### Exercise: the biaxial strain in the (001) plane that gives Sr2ZrHfO6 (P4/mbm) a chosen in-plane stress

Exercise: at which biaxial strain in the (001) plane does the in-plane stress of Sr2ZrHfO6 (P4/mbm) reach 3.53 GPa, within 0.70 GPa? Calculations with PBE in VASP 6.6.1 answer this. We may compute the crystal at -2.4, -1.2, +1.2 and +2.4 % and at no other setting.

The first run, at -1.2 %, gives -3.54 GPa.

The value is too low. We know that more stretching needs more tensile stress, so +1.2 % is the setting to try, and it yields 3.30 GPa. This is within the tolerance, and the search stops here, after two runs.